At which strain along [001] under uniaxial stress the volume per atom of Mg6ZnCdO8 (P4/mmm) comes to 9.95 Å³, within 0.01 Å³, is settled here by calculations with PBEsol in VASP. Only the settings -2, -1, 0, +1 and +2 % were available for the runs.

Starting at 0 %, the calculation gives 10.03 Å³.

It is known that stretching a crystal usually gives it more volume. With the present value too high, the next run therefore uses -1 %, which yields 9.99 Å³.

According to a linear estimate from the last two runs, the target lies near -2.0 %. The closest available setting, -2 %, gives 9.95 Å³.

Since this result is close enough to the target of 9.95 Å³, the search ends.